Which of these 10 crystals of three elements has a Debye temperature of 317.06 K, within 20.00 K? We calculate the Debye temperature one candidate at a time with MS2 in VASP. We already have the volume per atom for all candidates from earlier calculations. Here they are.

| candidate | structure | volume per atom (Å³) |
|---|---|---|
| ScIn3N4 | Pm-3m | 12.33 |
| ZrPdSn | half-Heusler | 21.08 |
| Sc3InN4 | Pm-3m | 11.76 |
| ZrPtSn | half-Heusler | 21.24 |
| ScInN2 | P4/mmm | 12.08 |
| Ca3GeAs | Pm-3m | 32.76 |
| CsCdCl3 | cubic perovskite | 29.21 |
| CsSnCl3 | cubic perovskite | 34.26 |
| CsPbCl3 | cubic perovskite | 36.38 |
| CsGeCl3 | cubic perovskite | 29.18 |

In earlier results for crystals of three elements, the Debye temperature was mostly lower where the volume per atom was larger. This tells us which candidate to try next.

First up is CsSnCl3, which gives 177.37 K.

That is too low, so the next pick has a smaller volume per atom: CsGeCl3, at 29.18 Å³. It gives 200.33 K.

Too low, which points to a smaller volume per atom. ZrPtSn, at 21.24 Å³, gives 313.55 K.

This is the crystal we were after, found after three runs.